At which biaxial strain in the (0001) plane does Al5As3P2 (R3m) reach a density of 3.149 g/cm³, within 0.005 g/cm³? We answer this with PBE calculations in VASP. Only the settings -1, -0.5, 0, +0.5 and +1 % are available for runs.

At -1 %, the first result is 3.170 g/cm³. The value so far is too high. Since stretching a crystal usually lowers its density, the next run uses 0 %, which gives 3.122 g/cm³. The linear estimate from the last two runs is about -0.56 %. At -0.5 %, the nearest setting available, the result is 3.146 g/cm³. The target of 3.149 g/cm³ is thus met within the tolerance after three runs.